## A hunt through crystals of four elements for a target minimum direct gap

Out of 11 crystals of four elements, which one comes to a minimum direct gap of 2.5 eV, within 0.1 eV? We check the candidates one after another with LDA in VASP.

Earlier calculations already give the mean nearest-neighbour distance of each candidate, as listed below.

```
candidate           mean nearest-neighbour distance (Å)
Al2Cu2Se3S (C2)                                   2.297
ScGe2SbS5 (P3m1)                                  2.588
TiZnWO6 (Cm)                                      1.822
Sc2Ga2InN5 (R-3m)                                 2.168
ZrHf2GeO8 (Amm2)                                  1.949
Ga2In3As2P3 (Imm2)                                2.455
Cd2HgSeS2 (Cm)                                    2.521
Al5SbAs2P2 (I-4m2)                                2.427
ZrHfGe2O6 (P4/mmm)                                2.184
Li2TaVO6 (R3)                                     1.848
SrCaPt3O8 (R3m)                                   2.059
```

For crystals of four elements, earlier results show that mean nearest-neighbour distance and minimum direct gap tend to move in opposite directions: a larger mean nearest-neighbour distance mostly means a smaller minimum direct gap. We use this to pick the next candidate.

First up is Cd2HgSeS2, and its minimum direct gap is 0.2 eV. That is too low, so the next pick has a smaller mean nearest-neighbour distance: TiZnWO6, at 1.822 Å. It gives 2.6 eV. This crystal fits the target of 2.5 eV, and the search ends here.